# Finding the share of Si replaced by C that gives Si (diamond) a target volume per atom

The target here is a volume per atom of 9.3 Å³ for Si (diamond), accepted within 0.7 Å³. Runs at different values of the share of Si replaced by C are calculated with Tersoff in LAMMPS until one meets it. Only the settings 0, 25, 62.5, 87.5 and 100 % can be computed.

Starting at 100 %, the calculation returns 5.7 Å³. Because the first run was made at an extreme setting and came out too low, every remaining choice lies on one side of it. The workflow therefore moves to 87.5 %, and this run returns 6.7 Å³. From the last two runs, a linear estimate puts the target at about 55 %. The run is made at 62.5 %, the nearest available setting, and gives 9.5 Å³. The search is complete after three runs, because this value is within the tolerance.